How to screen crystals of the NiAs type for a target Drude plasma energy

In this example, the question is which of 12 crystals of the NiAs type has a Drude plasma energy of 6.27 eV, within 0.20 eV. We calculate the Drude plasma energy for one candidate at a time, using PBE in VASP. From earlier calculations we already know the volume per atom of each candidate. The table lists them.

```
candidate	volume per atom (Å³)
CoAs	13.777
CuRh	13.276
CuSn	19.375
FePd	13.918
FeSb	17.499
VP	13.356
CuBi	21.969
NbCu	16.638
TaN	10.761
PtSb	21.418
NiSb	17.631
NiSe	15.491
```

Among crystals of the NiAs type, those with a larger volume per atom have mostly shown a higher Drude plasma energy in earlier results. That rule guides the choice here. Starting with CuSn, the calculation yields 8.08 eV. The value lies above the target. A crystal with a smaller volume per atom is therefore next: NiSe, whose volume per atom is 15.491 Å³. It gives 5.16 eV. From the last two results, a linear estimate points to a volume per atom of roughly 16.967 Å³. We try NbCu, whose volume per atom of 16.638 Å³ is nearest, and obtain 2.79 eV. This time the rule of thumb did not hold: NbCu took us further from the target. Clearly the volume per atom is not the only factor, so we go on. Because the result is too low, we choose NiSb, whose volume per atom of 17.631 Å³ is larger. Its result is 6.20 eV. This crystal matches the target, which ends the search after four runs.